For ScAuGe (P6_3mc) I look for the pressure at which the lattice parameter a comes to 4.24 Å, within 0.01 Å, using PET-MAD-S 1.6 calculations in UPET. For this question I work with the settings 0, 5, 10 and 15 GPa only, because those are the ones at which a run can be done.

To start, I take 0 GPa and get 4.32 Å. The value so far is too high. Since pressure usually shortens the lattice parameters, I move to 10 GPa, which gives 4.24 Å. The result lies within the tolerance of the target, so I am done after two runs.